At which biaxial strain in the (0001) plane does the mean nearest-neighbour distance of LiGaS2 (P-3m1) come to 2.546 Å, within 0.004 Å? The question is addressed by calculations with PBE, carried out in GPAW 26.7.0. Runs can be carried out at -3, -1.5, 0, +1.5 and +3 %, and at no other settings.

A first calculation is made at 0 % and gives 2.528 Å.

Given that stretching a crystal usually moves its atoms apart, and that the present value is too low, the setting +3 % follows. Its result is 2.567 Å.

Drawing a straight line through the two most recent results puts the target near +1.4 %. The closest setting that can be used, +1.5 %, yields 2.547 Å.

This lies within the tolerance, and the search ends.